For GaAl3N4 (P3m1), the strain along [0001] under uniaxial stress giving a mean nearest-neighbour distance of 1.8961 Å within 0.0009 Å is sought through PBEsol calculations in VASP 6.6.1. We considered exclusively the values -1.6, -0.8, 0, +0.8 and +1.6 %.

We start at +0.8 % and obtain 1.9046 Å. Because stretching a crystal usually moves its atoms apart, a result that is too high points to −0.8 % as the next setting. This run gives 1.8984 Å. The linear estimate from the last two runs is about −1.39 %. At −1.6 %, nearest to it, the result is 1.8939 Å. Between the adjacent settings −1.6 % and −0.8 %, the results enclose the target of 1.8961 Å. Neither lies within the tolerance, however. The best available setting is −1.6 %, giving 1.8939 Å. A linear estimate puts the target at roughly −1.21 %.

The table below collects every run reported here, ordered as carried out.

```json
[
  {"strain (%)": 0.8, "mean nearest-neighbour distance (Å)": 1.9046},
  {"strain (%)": -0.8, "mean nearest-neighbour distance (Å)": 1.8984},
  {"strain (%)": -1.6, "mean nearest-neighbour distance (Å)": 1.8939}
]
```